## Tuning the mean nearest-neighbour distance of MgZnCd2S4 (Pmmm) by pressure

The question is which pressure brings the mean nearest-neighbour distance of MgZnCd2S4 (Pmmm) to 2.627 Å, within 0.004 Å. It is answered by SevenNet-0 calculations carried out with SevenNet. Runs are available at 0, 3, 6 and 9 GPa and at no intermediate or further settings.

Starting at 0 GPa, the calculated value is 2.661 Å.

The result so far is too high. Since pressure usually brings the atoms closer together, the next run used 3 GPa, which gave 2.629 Å.

The result is within the tolerance, which ends the search. In total, two runs were needed.